Finding a crystal with a given shear modulus among crystals of space group R-3m

Exercise: which of 9 crystals of space group R-3m has a shear modulus of 30.61 GPa, within 2.00 GPa? The shear modulus is calculated with PET-OMat-S in UPET 0.3.1, one candidate at a time.

The table lists the mean nearest-neighbour distance for each candidate. These values come from earlier calculations.

```
candidate  mean nearest-neighbour distance (Å)
ScTlS2                                   2.763
LaNdBi2                                  3.285
Ca2Hg3Ge                                 3.137
LaScAl2N4                                2.200
BaSnS2                                   3.056
FeCoRuGe                                 2.499
Cu2SeS                                   2.470
As                                       2.559
TaNbCN                                   2.205
```

To choose, we look at earlier results for crystals of space group R-3m. There, a lower shear modulus mostly goes with a larger mean nearest-neighbour distance.

We start with FeCoRuGe. The result is 69.07 GPa. We are too high. A crystal with a larger mean nearest-neighbour distance should help. BaSnS2 has 3.056 Å and gives 23.91 GPa. This is too low. So we pick a crystal with a smaller mean nearest-neighbour distance: ScTlS2, with 2.763 Å. It gives 28.68 GPa. This matches the target of 30.61 GPa, so this crystal is the answer.